We searched for the pressure at which the minimum direct gap of SiGeO4 (Cmmm) equals 3.005 eV to within 0.020 eV. All runs used PBE as implemented in VASP. The accessible settings are restricted to 0, 2, 4, 6 and 8 GPa.

The initial run at 2 GPa resulted in 2.800 eV. The result fell short of the target. A second run at 4 GPa was needed to see which way to move, and it gave 2.903 eV. The last two runs define a straight line that meets the target at roughly 6.0 GPa. The nearest setting we could use was 6 GPa, and it gave 3.004 eV. This lies within the tolerance of the target value. No further runs are needed.